We search among 12 crystals of four elements for one with a bulk modulus of 63.8 GPa within 2.0 GPa, computing one candidate after the other with PBE+D3 in CP2K 2026.2.

Earlier calculations give the volume per atom of each candidate, as the following table lists.

```
candidate   structure  volume per atom (Å³)
AlInBiAs         Pmm2                 30.69
Ba2Ag2AsP       P-6m2                 27.10
AlTlAsP          P3m1                 25.39
Na2CuAgI4       P-42m                 36.61
AlIn2AsP2        P3m1                 25.07
Cd2Hg2SeS3       P3m1                 26.63
LiAgBrCl       P4/mmm                 21.26
Li4ZnCdCl8      F-43m                 20.62
Cs2AgSbBr6      Fm-3m                 36.27
GaBSbAs           R3m                 20.90
LiIn2AgTe4        I-4                 33.13
AlInAsP          P3m1                 24.52
```

For crystals of four elements, earlier results link a larger volume per atom mostly to a lower bulk modulus. We pick candidates with this in mind.

GaBSbAs comes first. Its bulk modulus is 75.5 GPa.

The value lies above the target, so the next candidate has a larger volume per atom: AlInAsP at 24.52 Å³, giving 65.1 GPa.

This meets the target 63.8 GPa, so this crystal is the one we look for. The search ends after two runs.